Among 12 crystals that contain magnesium, a crystal with an effective hole mass of 0.41 mₑ (tolerance 0.05 mₑ) is sought. Candidates are calculated one after the other with PBE+D3 using CP2K 2026.2. For each candidate, the band gap from earlier calculations is given in the table below.

```
candidate     structure  band gap (eV)
MgSiO3             Imm2          4.240
Mg2Cd2Te3Se          C2          1.251
MgZn2Te3           Imm2          1.533
MgGeSn2N4            C2          0.832
MgZnSn2O4          I4mm          1.533
MgCdTeSe     I2_12_12_1          1.159
SrMg2N2           P-3m1          1.644
MgZnCl4            Cmmm          3.166
MgCl2            rutile          4.155
MgZn3Cd2O6           Cm          0.569
MgCdSi2As4          I-4          1.106
Mg4SiSnO8         F-43m          3.033
```

In earlier results for crystals that contain magnesium, the band gap and the effective hole mass mostly rise together: a larger band gap is accompanied by a larger effective hole mass. The choice of candidates follows this trend.

The first crystal calculated is MgZnSn2O4, with an effective hole mass of 1.46 mₑ. Since the result is too high, a smaller band gap is required. The candidate MgZn3Cd2O6 (0.569 eV) gives 0.39 mₑ. The target, 0.41 mₑ, is met by this crystal, which is therefore the one sought.